The question here is which of 12 films with (11-20) faces has an ionisation energy of 4.931 eV, within 0.100 eV. We calculate the ionisation energy one candidate at a time, with PBE in CP2K. We started from structures that had been relaxed with PBEsol. For reference, the candidates and their band gaps from earlier calculations are:

| candidate | crystal structure | film | band gap (eV) |
|---|---|---|---|
| PbHCl(11-20) | P6_3/mmc | 5.9 Å | 0.6 |
| NaYSO(11-20) | P3m1 | 4.2 Å | 2.7 |
| ZnHgS2(11-20) | P3m1 | 3.9 Å | 2.3 |
| Al2Ga3Sb5(11-20) | R3m | 4.3 Å | 1.2 |
| SnPbSeS(11-20) | P3m1 | 8.2 Å | 0.7 |
| K2ZnCdBi2(11-20) | P-6m2 | 7.2 Å | 0.2 |
| LiAlS2(11-20) | P3m1 | 7.5 Å | 2.7 |
| AlInP2(11-20) | R3m | 8.0 Å | 1.5 |
| BN(11-20) | wurtzite | 12.7 Å | 4.1 |
| LiAlO2(11-20) | R-3m | 8.4 Å | 3.5 |
| LiNbO3(11-20) | R-3 | 7.8 Å | 3.8 |
| SrPbF4(11-20) | R-3m | 8.3 Å | 4.8 |

Previous results for films with (11-20) faces show ionisation energy mostly increasing with band gap, so the candidates are chosen with that in mind.

1. To begin, we calculate ZnHgS2(11-20) and obtain 6.083 eV.
2. Too high, so we pick a candidate with a smaller band gap. PbHCl(11-20) has 0.6 eV and gives 4.113 eV.
3. Going by a straight line through the last two points, the target should sit at a band gap of about 1.3 eV. The best match still available is Al2Ga3Sb5(11-20), with 1.2 eV. Its result is 4.979 eV.

Since the value is within the tolerance, this is the crystal the search was meant to find.